Finding a target change in volume per atom among silicon-doped crystals that contain nitrogen

Our goal is a change in volume per atom of -1.392 %, within 0.300 %, and the candidates are 11 silicon-doped crystals that contain nitrogen. Each is calculated separately with MACE-MPA-0 using MACE 0.3.16. Each candidate's distance to the site's neighbours is available from earlier calculations, and the table that follows sets these values side by side.

\begin{tabular}{lrrr}
\hline
candidate & crystal structure & defect & mean distance to neighbours (Å) \\
\hline
TaCr3CN3 & P3m1 & Si-doped, cell of 32 atoms & 2.363 \\
ScN & I4/mmm & Si-doped, −3\% biaxial strain in the (001) plane, cell of 32 atoms & 2.406 \\
Al4AsN3 & P-43m & Si-doped, cell of 32 atoms & 2.505 \\
ZnGeN2 & Pna2\_1 & Si-doped, cell of 32 atoms & 2.237 \\
NaPN2 & I-42d & Si-doped, cell of 32 atoms & 1.731 \\
YSc2N3 & Immm & Si-doped, cell of 30 atoms & 2.556 \\
GaAl3N4 & Pm & Si-doped, cell of 32 atoms & 1.790 \\
Ga3AlN4 & Pm & Si-doped, cell of 32 atoms & 1.790 \\
Sc3InN4 & P4/mmm & Si-doped, −2.4\% biaxial strain in the (001) plane, cell of 32 atoms & 2.516 \\
AlGa2N3 & P3m1 & Si-doped, cell of 24 atoms & 1.796 \\
YSc3AlN5 & Cm & Si-doped, cell of 30 atoms & 2.574 \\
\hline
\end{tabular}

For silicon-doped crystals that contain nitrogen, earlier results suggest that the distance to the site's neighbours and the change in volume per atom tend to rise together: a larger distance to the site's neighbours mostly comes with a larger change in volume per atom. This guides the choice of candidates. The search begins with Si-doped Al4AsN3, which yields 5.120 %. Since the value lies above the target, we turn to a crystal with a smaller distance to the site's neighbours, namely Si-doped AlGa2N3 with 1.796 Å, and obtain -1.271 %. With that, the search is over, since this crystal matches the target within the tolerance after two runs.